At what strain along [0001] under uniaxial stress does the volume per atom of LuZnAgP2 (P3m1) come to 18.05 Å³, within 0.01 Å³? This is settled by calculations with PBEsol in GPAW 26.7.0. Calculations are available only at -1, 0, +1 and +2 %.

Starting at 0 %, the result is 18.14 Å³. The value so far is too high. Since stretching a crystal usually gives it more volume, the next setting is -1 %, which gives 18.05 Å³. With this value inside the tolerance, no further runs are needed.